For ZrAs (P6_3/mmc), we need the pressure at which its volume per atom comes to 19.4 Å³ within 0.1 Å³. We find it with PET-OMat-S runs in UPET. We can run at 0, 4, 8 and 16 GPa only.

A first run at 0 GPa returns 20.6 Å³.

The value so far is too high. Since pressure lowers the volume per atom, the next run uses 8 GPa, which gives 19.4 Å³.

Since this falls within the tolerance, no further run is needed.